For PtSnS4 (single layer), which share of S replaced by Se gives a mean nearest-neighbour distance of 2.47 Å within 0.01 Å? Calculations with PET-OMAD-S in UPET answer this. The calculations cover 0, 37.5, 62.5, 75 and 100 %. No other settings are available.

First run, at 0 %: 2.41 Å. Run one was made at an extreme setting and came out too low. That leaves settings on one side only. 37.5 % is next, with a result of 2.45 Å. A linear estimate puts the target near 56 %. The run at 62.5 %, the nearest available, gives 2.47 Å. The target was 2.47 Å. This result is within the tolerance, so the search stops.